**Screening crystals that contain silver for a target formation energy**

Which of 9 crystals that contain silver has a formation energy of −1.7107 eV/atom, within 0.0700 eV/atom? We calculate the formation energy with RPA@r2SCAN in VASP 6.6.1, one candidate at a time. The atomic positions and cell shapes had already been relaxed with r2SCAN, not with the method used for these calculations. Each candidate is listed with its mean atomic mass, which is known beforehand.

```
candidate,structure,mean atomic mass (u)
AgGaS2,R-3m,60.4
GaAgO2,P3m1,52.4
AgGeBO4,I-4,36.5
Ag3Sn,Pmmn,110.6
AgSiBO4,I-4,30.1
GaAgO2,R-3m,52.4
NbAg3,Fm-3m,104.1
AlAgS2,P3m1,49.7
AgSnBO4,I-4,43.1
```

Earlier results for crystals that contain silver show that those with a higher mean atomic mass mostly have a higher formation energy, and we use this to guide the choice.

The first candidate is AgSnBO4, and its formation energy comes out as −1.6152 eV/atom. The result is too high. Going to a lower mean atomic mass leads us to AgGeBO4 (mean atomic mass 36.5 u), with a result of −1.7426 eV/atom. That is within the tolerance, so the search ends with this crystal.